Choosing one of the films with (0001) faces by its electron affinity

Among 13 films with (0001) faces, I searched for the one whose electron affinity is 3.53 eV, with a tolerance of 0.10 eV. I calculated the electron affinity for each candidate in turn using LDA in VASP.

The table below lists the band gap of each candidate, taken from earlier calculations.

```
candidate         crystal structure                               film  band gap (eV)
CdSnO3(0001)                    R-3                             14.8 Å           1.56
ScInO3(0001)                    R-3                             14.2 Å           3.00
Ge3N4(0001)                  P6_3/m                              4.6 Å           0.46
Si3N4(0001)                  P6_3/m                              5.8 Å           2.28
LaCl3(0001)                  P6_3/m                             10.8 Å           3.86
KLiNb2O6(0001)                    –              9 Å, K at the surface           3.23
Al3InO6(0001)                     –             9 Å, In at the surface           1.92
Te(0001)                     P3_121                             11.9 Å           0.17
MgSnO3(0001)                    R-3                              9.3 Å           3.15
LiNbO3(0001)                      –             9 Å, Li at the surface           4.01
Si3Br(0001)                       –  10 Å, H-capped, Br at the surface           0.53
Si15Sb2N18(0001)                  –             7 Å, Sb at the surface           1.49
GaP(0001)                      R-3m                              6.3 Å           1.46
```

Earlier results for films with (0001) faces show that those with a larger band gap mostly have a smaller electron affinity. I used this to guide my choice.

The first candidate I calculated was Si3Br(0001), and its electron affinity came out as 4.75 eV. To bring the result down, I went to CdSnO3(0001), which has a larger band gap (1.56 eV). Its result was 5.13 eV. With CdSnO3(0001), the search moved away from the target instead of closer, so the band gap is not all that counts. I still went on with the search. Because the result was too high, I looked for a larger band gap and chose MgSnO3(0001) at 3.15 eV. I got 3.15 eV. The straight line through the two most recent results meets the target at a band gap of about 2.84 eV. The nearest candidate still left was ScInO3(0001) (3.00 eV), which gave 3.51 eV. So this is the crystal I was searching for, and I stopped at this point.